Using VASP with PBEsol, we search for the pressure at which Ni (fcc) has a Drude plasma energy of 7.278 eV, to within 0.010 eV. Runs can be done at 0, 3, 6 and 12 GPa, but not at any setting in between or beyond.

Our starting point is 0 GPa, which gives 7.220 eV. The value from the first run, taken at one end of the settings, is too low. Settings on one side are all that is left to try. Next comes 3 GPa, giving 7.282 eV.

That is close enough to the target of 7.278 eV, so the search ends after two runs. For exactly 7.278 eV, interpolation between the runs gives a setting of about 2.81 GPa.